# Setting the strain along [001] under uniaxial stress to hit a target minimum direct gap for Sb2AsPO10 (C2)

The question was which strain along [001] under uniaxial stress brings the minimum direct gap of Sb2AsPO10 (C2) to 2.31 eV, give or take 0.01 eV. I answered it with PBE runs in Quantum ESPRESSO 7.5. Keep in mind that the settings are limited to -2.25, -1.5, -0.75 and 0 %.

First I tried 0 %. The result was 2.19 eV. The value from the first run was too low, and that run already used an extreme setting. So the search can only go one way. -0.75 % comes next and gives 2.26 eV.

A straight line through the last two runs reaches the target at about -1.29 %. The nearest available setting is -1.5 %. It gave 2.32 eV. This lies within the tolerance of the target. The search took three runs.